# Finding the pressure for a target lattice parameter a in Zr4AlN3 (P6_3/mmc)

The workflow varies the pressure for Zr4AlN3 (P6_3/mmc). It stops when the calculated lattice parameter a is within 0.0020 Å of 3.1700 Å. All runs use PBEsol in VASP 6.6.1. The available settings are limited to 0, 2.5, 5, 7.5 and 10 GPa.

At 0 GPa, the first run gives 3.2167 Å. The value so far is too high. Since pressure usually shortens the lattice parameters, the next setting is taken from the side this points to. That setting is 2.5 GPa. It gives 3.2039 Å. The last two results define a straight line. This line meets the target at about 9.1 GPa. The next run uses the nearest setting, 10 GPa, and gives 3.1690 Å. This meets the tolerance. The workflow ends the search.